Among 11 crystals of space group Cm, which one has a band gap of 0.967 eV? The tolerance is 0.060 eV. Candidates are calculated one after another with GLLB-SC in GPAW 26.7.0. All calculations start from structures that PBE+D3(BJ) had already relaxed. Below, the candidates are listed with their known mean atomic mass.

```
candidate     mean atomic mass (u)
W2SeS3                        90.5
WMo4S10                       59.2
ScB7N8                        14.5
Ga3Se2S                       66.5
Ta2BiPS4O4                    66.2
ScSb3Te5Se                   112.7
Mo2SeS3                       61.2
Zr2CdHgP3Cl3                  69.5
Sn3SeS5                       66.2
AlInSe2                       74.9
W4Te3S5                      106.5
```

Among crystals of space group Cm, a higher mean atomic mass mostly goes with a smaller band gap. The search uses this rule to choose the next candidate.

The calculation for Ta2BiPS4O4 comes first. It yields 3.543 eV.

The result exceeds the target. So we choose ScSb3Te5Se, whose mean atomic mass is higher at 112.7 u. Its result is 0.726 eV.

A straight line through the last two results puts the target at a mean atomic mass of about 108.7 u. Of the crystals left, W4Te3S5 comes nearest with 106.5 u, and it gives 1.015 eV.

The tolerance is met by this crystal. The search took three runs in total.